In this exercise, the thickness of a film with (0001) faces is varied until the ionisation energy of SnO2 (P3_121) lies within 0.020 eV of 7.510 eV. The ionisation energy is calculated with PBE in the unnamed plane-wave code. The settings that can be run are 6.4, 8.5, 10.6 and 12.8 Å, and nothing in between.

At 6.4 Å, the first run gives 8.016 eV. Since the starting setting was an extreme one and its result came out too high, the search can only move in one direction. Trying 10.6 Å gives 7.467 eV. With the target between the values at 6.4 Å and 10.6 Å, a run at 8.5 Å, which lies between them, gives 7.519 eV. This result lies within the tolerance, and the search ends here.

For reference, here are the runs just described, listed in the order in which they were done.

```
thickness (Å)	ionisation energy (eV)
6.4	8.016
10.6	7.467
8.5	7.519
```